Here it is shown how the share of Re replaced by Ru can be found at which the volume per atom of Re (hcp) equals 15.105 Å³ to within 0.060 Å³. Each run is a calculation with SevenNet-l3i5 in SevenNet 0.13.0. The choice of settings is limited, since a run can be set up only at 0, 16.7, 66.7, 83.3 and 100 %.

The search is started at 66.7 %, where 14.330 Å³ is obtained. Since the value is too low and the right direction is not yet known, a second run is made at 16.7 %. This gives 14.916 Å³. If a straight line is drawn through the last two results, the target is reached at about 1 %. The run is made at the nearest available setting, 0 %, and gives 15.092 Å³. This is within the tolerance, so the search is complete.